Calculations with HSE06 in VASP 6.6.1 are used to find the strain along [100] under uniaxial stress at which ZrO2 (P2_1/c) has a minimum direct gap of 5.243 eV, to within 0.006 eV. The calculations used crystal structures that had been relaxed beforehand with r2SCAN. At settings other than -2.4, -1.2, 0, +1.2 and +2.4 %, no runs could be done.

The first run, at 0 %, gives 5.279 eV. This lies above the target. To find out which way to go, a second run is made at −2.4 %, and it gives 5.370 eV.

A straight line through the last two runs reaches the target at about +0.9 %. The nearest available setting is +1.2 %, which gives 5.262 eV. The last step went the right way but not far enough, so the next run is at +2.4 %, further on. It gives 5.247 eV. The result lies close enough to 5.243 eV to count as a match, and the search stopped here.